**Reaching a chosen phonon-limited electron mobility at 300 K normal to the strained plane in MgZnO2 (R-3m) by adjusting biaxial strain in the (0001) plane**

Our aim is to tune the biaxial strain in the (0001) plane until the phonon-limited electron mobility at 300 K normal to the strained plane of MgZnO2 (R-3m) equals 251 cm²/(V s) within 2 cm²/(V s), with every step computed using PBEsol in Quantum ESPRESSO. Mobilities combine HSE06 bands (VASP) with GGA electron–phonon couplings (Quantum ESPRESSO). Runs can be made at 0, +1.5, +3 and +4.5 %, but not at values in between or beyond these.

At 0 %, the initial run gives a value of 254 cm²/(V s). The first run already used a setting at one end of the available range, and its value came out too high. Only settings on one side of it are therefore left to try, so the search moves on to +3 %, which gives 238 cm²/(V s).

Because the target falls between the values found at 0 % and +3 %, we next try +1.5 %, which gives 246 cm²/(V s). The search ends without a suitable setting. The results for the neighbouring settings 0 % and +1.5 % lie on either side of the target of 251 cm²/(V s), but neither falls within the tolerance. The closer of the two is 0 %, with 254 cm²/(V s), and a straight line between the two results would reach the target at about +0.6 %.